Among 9 crystals with the spinel structure, the aim is to find one with an electronic permittivity of 2.89, within 0.05, calculating one candidate at a time with r2SCAN in the unnamed code.

From earlier calculations, the minimum direct gap is available for every candidate. These values appear in the table that follows.

```
candidate  minimum direct gap (eV)
Mg2TiO4                      5.003
Mg2SiO4                      5.966
Mg2SnO4                      2.728
Na2MoO4                      4.875
Ga2CdO4                      2.455
Y2CdS4                       1.576
ZnGa2O4                      3.417
MgAl2O4                      6.209
Na2WO4                       5.743
```

Within crystals with the spinel structure, earlier results show that the electronic permittivity is mostly lower where the minimum direct gap is larger. This tendency guides the selection.

For Ga2CdO4, the first candidate, the electronic permittivity comes out as 4.11. Next comes Mg2TiO4, chosen for its larger minimum direct gap of 5.003 eV because the last result was too high, and it yields 3.56. Too high a result points to a larger minimum direct gap, and MgAl2O4, at 6.209 eV, is calculated next, yielding 2.90. The tolerance is satisfied, which identifies this crystal as the one the search was looking for.